Tl2SnCl6 (Fm-3m): choice of biaxial strain in the (001) plane for a target volume per atom

Question: which biaxial strain in the (001) plane brings the volume per atom of Tl2SnCl6 (Fm-3m) to 27.77 Å³, within 0.06 Å³? Method: r2SCAN in the unnamed plane-wave code. Calculations can be run at -3.6, -2.4, -1.2 and 0 % and at no other settings.

The first calculation is done at 0 %. It gives 27.95 Å³. The last result was too high. The choice of the next setting follows from the fact that stretching a crystal usually gives it more volume. That setting is -1.2 %. It yields 27.64 Å³. The results for -1.2 % and 0 % lie on either side of 27.77 Å³. These two settings are neighbours, so nothing lies between them. Neither is close enough. -1.2 % comes closest, with 27.64 Å³. Interpolating in a straight line gives about -0.7 %.